**Selecting from crystals that contain beryllium by minimum direct gap**

Target: minimum direct gap of 1.193 eV ± 0.200 eV among 13 crystals that contain beryllium. Candidates are calculated one by one with r2SCAN in VASP.

Known mean atomic mass of each candidate:

```json
[
  {"candidate": "Be3HgSe2S2 (Pmm2)", "mean atomic mass (u)": 56.2},
  {"candidate": "ZnBeS2 (P-4m2)", "mean atomic mass (u)": 34.6},
  {"candidate": "BeAg2GeS4 (I-42m)", "mean atomic mass (u)": 53.2},
  {"candidate": "ZnBePbSe3 (P3m1)", "mean atomic mass (u)": 86.4},
  {"candidate": "Zn2BeSeS2 (I-4m2)", "mean atomic mass (u)": 47.1},
  {"candidate": "BeSe (zinc blende)", "mean atomic mass (u)": 44.0},
  {"candidate": "BeS (wurtzite)", "mean atomic mass (u)": 20.5},
  {"candidate": "BeIn2P2S (P-6m2)", "mean atomic mass (u)": 55.4},
  {"candidate": "ZnBe2Cl6 (C222)", "mean atomic mass (u)": 32.9},
  {"candidate": "LiBeSb (P6_3mc)", "mean atomic mass (u)": 45.9},
  {"candidate": "BeCd2SeS2 (P3m1)", "mean atomic mass (u)": 62.8},
  {"candidate": "MgBe2P2 (P-3m1)", "mean atomic mass (u)": 20.9},
  {"candidate": "Sc2BeP2S (P-6m2)", "mean atomic mass (u)": 32.2}
]
```

Among crystals that contain beryllium, a higher mean atomic mass has mostly gone with a smaller minimum direct gap in earlier results. The search uses this to pick candidates.

The first candidate is MgBe2P2. Its minimum direct gap comes out as 3.126 eV. Too high. BeSe, whose mean atomic mass is 44.0 u, is higher in mean atomic mass and gives 5.018 eV. BeSe went the wrong way despite its mean atomic mass, so the mean atomic mass alone does not decide. Continuing. To bring the value down, ZnBePbSe3 is chosen for its higher mean atomic mass (86.4 u). Result: 1.152 eV. ZnBePbSe3 meets the target with 1.152 eV.